# Search over pressure for a chosen band gap of TlPbI2Cl (P4/mmm)

At which pressure does the band gap of TlPbI2Cl (P4/mmm) come to 0.215 eV, within 0.050 eV? Calculations with PW91 in GPAW 26.7.0 answer this. These calculations start from structures that had already been relaxed with PBEsol. At present, the runs are limited to 0, 1.5, 3 and 4.5 GPa.

The search opens with a run at 1.5 GPa, which gives 0.826 eV. Too high so far. A single point cannot tell which way the value moves, so another run is made at 0 GPa, giving 1.169 eV. The last two runs, joined by a straight line, point to about 4.2 GPa. The nearest setting available is 4.5 GPa, and it gives 0.238 eV. Since this lies within the tolerance of the target, no further runs are needed.